For InSb (I-4m2), the question was at which share of Sb replaced by P its volume per atom would equal 31.897 Å³, within 0.700 Å³. It was answered with PBE calculations run in CP2K 2026.2. The settings open to the runs were limited to 0, 33.3, 66.7 and 100 %.

A first run was made at 33.3 %, giving 33.365 Å³. The value was above the target. With only one run the direction was unknown, so a second run followed at 0 %, giving 37.055 Å³. The step had been in the wrong direction. A run at 66.7 %, on the opposite side, gave 29.934 Å³. Since 33.3 % and 66.7 % are neighbouring settings and their results enclosed 31.897 Å³, no further runs were possible. Neither was within the tolerance. The closest value, 33.365 Å³, came from 33.3 %, and a straight line between the two results reached the target at about 48 %.